**Searching crystals with the Heusler structure for a target Debye temperature**

The task is to find which of 13 crystals with the Heusler structure has a Debye temperature of 243.6 K, within 10.0 K. The Debye temperature is computed with PET-OMat-S in UPET, one candidate at a time.

Earlier calculations give the following values of mean nearest-neighbour distance for the candidates:

```
candidate  mean nearest-neighbour distance (Å)
MgNi2Sb                                  2.673
FeRu2Sn                                  2.697
CrAlFe2                                  2.451
ScInPd2                                  2.852
KNa2As                                   3.225
VCo2Pb                                   2.657
Al2RhOs                                  2.606
TiV2W                                    2.683
TiCo2Mo                                  2.596
MnCo2Si                                  2.438
FeOs2Sn                                  2.710
MnGaCo2                                  2.464
Al2CoCu                                  2.525
```

Among crystals with the Heusler structure, a larger mean nearest-neighbour distance has mostly gone with a lower Debye temperature in earlier results, and this guides which candidate to try next.

First up is FeRu2Sn, with a calculated Debye temperature of 383.6 K.

Too high. We move to a crystal with a larger mean nearest-neighbour distance, namely ScInPd2 (2.852 Å), which gives 246.9 K.

This crystal falls within the tolerance of the target, so the search ends with it.